## Density of states near the Fermi level of Ta3Nb4VN8 (Cm) as a function of share of N replaced by C

We want the share of N replaced by C that brings the density of states near the Fermi level of Ta3Nb4VN8 (Cm) to 0.58 states/eV per atom. A deviation of up to 0.01 states/eV per atom is accepted. The runs use r2SCAN, in VASP. Runs are only possible at 0, 25, 62.5, 75 and 100 %.

A first calculation at 62.5 % gives 0.56 states/eV per atom. This falls short of the target. One result alone does not show the direction, so the next run is at 0 %. It returns 0.09 states/eV per atom. The value moved away from the target. So we go the other way, to 75 %. This gives 0.62 states/eV per atom. The target of 0.58 states/eV per atom lies between the results for 62.5 % and 75 %. These are neighbouring settings. Neither result is within the tolerance. The closest is 62.5 %, at 0.56 states/eV per atom. A straight line between the two reaches the target at about 67 %.

The runs above are summarised in the table that follows, in the order in which they were made.

| share replaced (%) | DOS within 0.4 eV of the Fermi level (states/eV per atom) |
|---|---|
| 62.5 | 0.56 |
| 0 | 0.09 |
| 75 | 0.62 |